## Finding the pressure at which TaP (I4_1md) reaches the wanted elastic constant C11

Using PET-OMAD-S in UPET 0.3.1, we search for the pressure at which the elastic constant C11 of TaP (I4_1md) equals 359.5 GPa within 2.0 GPa. Calculations can be run at 0, 2, 4 and 8 GPa and at no other settings.

At 0 GPa, the first run gives 337.8 GPa. Since the first run, at an extreme setting, came out too low, settings on only one side are left. Next: 4 GPa, giving 360.1 GPa. This is within tolerance of the target, so the search ends.